This page tracks a search: what share of Cd replaced by Zn brings the Young's modulus of CdO (zinc blende) to 106.66 GPa, to within 3.00 GPa? The calculations use PBE in Quantum ESPRESSO 7.5. Only 0, 25, 50, 75 and 100 % are available as settings for the runs.

We start at 75 % and get 88.10 GPa. This is too low, and one run does not show which way to go, so we try 25 % next. It gives 61.13 GPa. The last step moves the result in the wrong direction. We turn back to 100 % and get 108.59 GPa. This lies within the tolerance, so the search stops here after three runs. An interpolation between the runs gives about 97.6 % for exactly 106.66 GPa.